### A screen of crystals of two elements for a desired minimum direct gap

This section seeks, among 11 crystals of two elements, a crystal whose minimum direct gap equals 1.889 eV to within 0.090 eV, with each candidate calculated in turn using r2SCAN as implemented in VASP.

The mean atomic mass of each candidate is already known and is listed in the table below.

| candidate | structure | mean atomic mass (u) |
|---|---|---|
| AlP | zinc blende | 29.0 |
| Al4Br7 | R-3m | 60.7 |
| Rb2Se | antifluorite | 83.3 |
| AuF | I4_1/amd | 108.0 |
| Na2O | antifluorite | 20.7 |
| AlO | Immm | 21.5 |
| RuGe | P2_13 | 86.8 |
| NiF2 | rutile | 32.2 |
| Ge3N4 | P6_3/m | 39.1 |
| PtN2 | Pa-3 | 74.4 |
| RhP2 | P2_1/c | 55.0 |

The choice of candidates is guided by earlier results for crystals of two elements, in which the minimum direct gap is mostly smaller where the mean atomic mass is higher. The first crystal calculated is Al4Br7, which gives 2.817 eV. The result lies above the target, so the next candidate should have a higher mean atomic mass. This is RuGe, whose mean atomic mass is 86.8 u, and it yields 0.296 eV. A linear estimate based on the last two results suggests a mean atomic mass of about 70.3 u. Of the remaining crystals, PtN2 (74.4 u) lies nearest to this, and its result is 1.872 eV. It follows that this is the crystal being looked for, found after three runs.